This search runs through 14 films with (111) faces one by one. It stops at an ionisation energy of 6.23 eV, within 0.20 eV. All calculations use HSE06@PBE in GPAW. All crystal structures come from an earlier relaxation with PBE.

The band gap of every candidate is known from earlier calculations. It is listed below.

| candidate | crystal structure | film | band gap (eV) |
|---|---|---|---|
| SrF2(111) | fluorite | 10.2 Å | 8.316 |
| Cs2SnCl6(111) | Fm-3m | 6.2 Å | 4.209 |
| RbKS(111) | – | 9 Å, K at the surface | 2.756 |
| Cs2PbCl6(111) | Fm-3m | 12.5 Å | 2.693 |
| Tl2SnCl6(111) | Fm-3m | 11.9 Å | 3.812 |
| PbF2(111) | fluorite | 10.4 Å | 5.636 |
| SrH2(111) | fluorite | 6.8 Å | 3.127 |
| Cd3Br2F4(111) | – | 10 Å, Br at the surface | 3.115 |
| BaF2(111) | fluorite | 7.2 Å | 7.975 |
| K2PtBr6(111) | Fm-3m | 18.3 Å | 2.273 |
| K2PtCl6(111) | Fm-3m | 11.5 Å | 3.354 |
| Ca2BrF3(111) | – | 13 Å, Br at the surface | 5.410 |
| K2PdCl6(111) | Fm-3m | 11.5 Å | 2.538 |
| CaF2(111) | fluorite | 6.4 Å | 8.551 |

For films with (111) faces, band gap and ionisation energy tend to rise together. Earlier results show a larger band gap mostly paired with a higher ionisation energy. This steers the choice. Candidate one is SrH2(111). Result: 4.98 eV. Too low. Ca2BrF3(111), with a larger band gap of 5.410 eV, comes next. It yields 8.34 eV. A straight line through the last two results points to a band gap of roughly 3.976 eV. Among those left, Tl2SnCl6(111) is nearest with 3.812 eV. Its result is 8.26 eV. The result exceeds the target. So the search moves to a smaller band gap, picking K2PtCl6(111) (3.354 eV). The result is 7.84 eV. The target of 6.23 eV was not reached. The results point to a band gap between 3.127 eV and 3.354 eV for the wanted crystal. This follows from the rule that guided the search. No untried candidate has a band gap in that window. The best result was 4.98 eV, for SrH2(111).